Here is the search for a minimum direct gap of 1.686 eV, within 0.060 eV, among 9 crystals of four elements. Each candidate was calculated in turn with r2SCAN+D4 in the unnamed plane-wave code. All structures had been relaxed beforehand with r2SCAN.

The mean atomic mass was already known for every candidate, as listed below.

| candidate | structure | mean atomic mass (u) |
|---|---|---|
| AlGaCdSe4 | I-4 | 75 |
| AlGaAu2S4 | I-4 | 77 |
| AlGaAg2S4 | I-4 | 55 |
| Cd6TeSe2S3 | Cm | 88 |
| Be4CdSe2S3 | R3m | 40 |
| MgZn2Cd3O6 | P31m | 49 |
| Cd5Hg2Te6Se | Imm2 | 129 |
| KBa4Sb3O | I4/mcm | 108 |
| AlGaCu2S4 | I-4 | 44 |

Earlier results for crystals of four elements show that those with a higher mean atomic mass mostly have a smaller minimum direct gap, so I used that to guide the choice.

MgZn2Cd3O6 came first and gave 0.768 eV. The value was below the target. Going to a lower mean atomic mass meant Be4CdSe2S3, at 40 u, which gave 2.579 eV. Drawing a straight line through the last two points suggests a mean atomic mass of roughly 44 u. The closest remaining candidate is AlGaCu2S4, at 44 u, which gave 1.708 eV. Since this is within the tolerance, this crystal is the answer, found after three runs.